# A crystal with the target band gap among crystals of space group Cm

The question is which of 12 crystals of space group Cm reaches a band gap of 1.31 eV within 0.05 eV. Each candidate gets its own r2SCAN+D4 calculation in VASP 6.6.1. I used structures relaxed with r2SCAN as input for these calculations. The candidates and their mean atomic masses, which are already known:

```
candidate      mean atomic mass (u)
Al4GaB3As8                    50.59
Ga2AsN                        57.09
GaIn4BAs3P3                   71.46
AlGaIn8Sb10                  111.64
Zn2Cd9HgS12                   71.99
Hg5Te3Se2                    154.37
MgAu2SiSe3S                   89.41
In3SbAs2                     102.68
Al3SbAs2                      58.76
Zn2CdHg3Te3S3                110.33
Ga3SbAs2                      80.13
Mg2ZnCd2O5                    41.88
```

Among crystals of space group Cm, a higher mean atomic mass has mostly gone with a smaller band gap in earlier results, so I let that guide which candidate to try.

For Hg5Te3Se2, the first candidate, I get 0.00 eV.

To bring the value up I go to a lower mean atomic mass: Ga3SbAs2 at 80.13 u gives 0.25 eV.

The result is too low. Next is Mg2ZnCd2O5, whose mean atomic mass is lower at 41.88 u, and it gives 1.31 eV.

This is the crystal I was looking for.